This section describes a search for the share of Pb replaced by Sn that brings the density of PbSe (rock salt) to 7.4 g/cm³, within 0.1 g/cm³. All runs use PBE in GPAW. The set of admissible settings is restricted to 0, 25, 50, 75 and 100 %.

An initial calculation at 75 % yields 6.5 g/cm³. The value falls short of the target, but one run alone does not indicate the direction of change. A second calculation at 100 % gives 5.9 g/cm³.

The direction of the last step was wrong. A run at 50 %, on the opposite side, yields 7.0 g/cm³. A straight line through the last two runs reaches the target at about 32 %. The nearest available setting is 25 %, which gives 7.4 g/cm³. This result is within the tolerance, and the search ends after four runs.